**Reaching a set band gap in ZnTe (zinc blende) by varying the thickness of a film with (110) faces**

Goal: find the thickness of a film with (110) faces at which ZnTe (zinc blende) has a band gap of 1.674 eV (±0.010 eV). All runs used PBE in Quantum ESPRESSO. Runs are only available at 6.6, 10.9, 15.3 and 19.7 Å.

At 10.9 Å the result is 1.638 eV.

Too low. With one point the direction is unclear, so a second run at 6.6 Å gives 1.670 eV. Close enough to 1.674 eV, so that ends the search after two runs.